Among 11 crystals that contain fluorine, I looked for one with a minimum direct gap of 5.3 eV, within 0.2 eV, calculating the minimum direct gap with PBEsol in GPAW for one candidate at a time. The known values of mean atomic mass for the candidates are these:

| candidate | structure | mean atomic mass (u) |
|---|---|---|
| KYF4 | R-3m | 34.0 |
| RbMgF3 | P6_3/mmc | 33.4 |
| YSF | R-3m | 46.7 |
| Cs2NaInF6 | Fm-3m | 51.8 |
| SnF2 | fluorite | 52.2 |
| RbNaBeF4 | P6_3 | 27.6 |
| K2InAgF6 | Fm-3m | 41.5 |
| CdSnF6 | R-3 | 43.1 |
| KNaMgF4 | I4mm | 23.2 |
| CsKAs2F12 | P-1 | 34.4 |
| ZnPtF6 | R-3 | 46.8 |

To choose the next candidate, I relied on earlier results for crystals that contain fluorine: those with a higher mean atomic mass mostly show a smaller minimum direct gap.

For SnF2, the first candidate, the result was 3.3 eV.

The result being too low, the next candidate was CdSnF6, which has a lower mean atomic mass (43.1 u). It gave 3.9 eV.

That is too low, so I took a crystal with a lower mean atomic mass next: KYF4, with a mean atomic mass of 34.0 u. It gave 7.2 eV.

The last two results, taken on a straight line, point to a mean atomic mass of about 39.2 u. With 41.5 u, K2InAgF6 comes nearest of the remaining candidates, and its result was 1.4 eV.

From a linear estimate through the last two results, a mean atomic mass of about 36.5 u would be needed. The nearest candidate left was CsKAs2F12, at 34.4 u, giving 5.4 eV.

This is the crystal I was looking for, so the search ends here.